Finding the strain along [0001] under uniaxial stress that gives HfTaNb2C4 (P-6m2) its target density

Goal: find the strain along [0001] under uniaxial stress at which the density of HfTaNb2C4 (P-6m2) reaches 9.089 g/cm³, within 0.008 g/cm³. We run SevenNet-0 calculations in SevenNet. The only settings we can calculate are -2.25, -1.5, -0.75 and 0 %.

At −1.5 % the calculation returns 9.064 g/cm³.

The current value is too low. Because stretching a crystal usually lowers its density, the search continues with −2.25 % and gets 9.102 g/cm³. No setting meets the target. The neighbouring settings −2.25 % and −1.5 % bracket 9.089 g/cm³, yet both miss the tolerance. −2.25 % comes closest at 9.102 g/cm³, and linear interpolation puts the target near −1.99 %.